Sought is the pressure that brings the lattice parameter a of InSbTe3 (Cm) to 13.30 Å, to within 0.02 Å, as calculated with PBEsol in GPAW. Only the following settings are available: 0, 0.5, 1 and 2 GPa.

To begin, 0 GPa is tried, giving 13.51 Å.

Next step: 0.5 GPa, chosen because the value is too high and pressure usually shortens the lattice parameters. This run gives 13.40 Å.

Next comes 1 GPa, the available setting nearest to 0.95 GPa, where a straight line through the last two runs reaches the target. It gives 13.30 Å.

Here the result meets the target of 13.30 Å within the tolerance, and the search is finished.

All runs described above are listed below in the order in which they were made.

```
pressure (GPa)  a (Å)
0               13.51
0.5             13.40
1               13.30
```